At which shear strain between [11-20] and [0001] does the band gap of B6Sb5P (P31m) reach 1.110 eV, within 0.005 eV? Answered by TASK calculations in VASP 6.6.1. The input structures are r2SCAN relaxed structures. Settings other than 0, +1.5, +3 and +4.5 % cannot be run.

The first setting, +1.5 %, gives 1.097 eV.

The value is below target. One run does not show which way to go, so +3 % is tried next, giving 1.070 eV.

The step went the wrong way, so next is 0 % on the other side: 1.112 eV.

This lies within tolerance. No further runs are needed.